Selection among crystals of four elements by band gap

Among 10 crystals of four elements, a crystal is sought whose band gap is 4.320 eV ± 0.200 eV. Candidates are calculated one by one with PBEsol in Quantum ESPRESSO 7.5.

The table lists the mean nearest-neighbour distance of each candidate as obtained in earlier calculations.

```
candidate    structure  mean nearest-neighbour distance (Å)
TiSiPb2O6        Fm-3m                               2.0132
SrFe2S2O          Pmmn                               2.1201
Sr2MgWO6          I4/m                               2.0673
HfTiSi2Ge2        F222                               2.6156
NaLiSi4N6           Cm                               1.7981
SrCaAu4O8          I-4                               2.0766
Hf2Ru3MoSi3       Amm2                               2.5091
Ba2CdB6O12         R-3                               1.5333
Sr2TaGaO6        Fm-3m                               2.1319
FeCo3Ni3Pd2       P31m                               2.4594
```

Earlier results for crystals of four elements show that those with a larger mean nearest-neighbour distance mostly have a smaller band gap. This guides the choice of the next candidate.

Calculation begins with Sr2TaGaO6, which gives 3.994 eV. The value is below the target, which calls for a smaller mean nearest-neighbour distance. SrCaAu4O8, at 2.0766 Å, gives 1.640 eV. The result for SrCaAu4O8 runs counter to the expected trend and moves away from the target, which shows that more than the mean nearest-neighbour distance is involved. Further candidates are calculated. Since the value lies below the target, Ba2CdB6O12 is chosen for its smaller mean nearest-neighbour distance of 1.5333 Å. It yields 4.420 eV. This is the crystal sought. The search is complete after three runs.